### Finding the pressure that gives TiC (rock salt) a chosen lattice parameter a

Here we look for the pressure at which the lattice parameter a of TiC (rock salt) equals 4.2575 Å, within 0.0020 Å, based on PBEsol calculations in VASP 6.6.1. Runs are available only at the following settings: 0, 2.5, 5 and 7.5 GPa.

Starting at 0 GPa, the calculation gives 4.2946 Å.

The value so far is too high. Since pressure usually shortens the lattice parameters, the next setting to try is 2.5 GPa, and it gives 4.2814 Å.

The last two runs, joined by a straight line, give an estimate of about 7.0 GPa. The next run therefore goes to 7.5 GPa, the nearest available setting, giving 4.2564 Å.

That falls within the tolerance, which completes the search in three runs.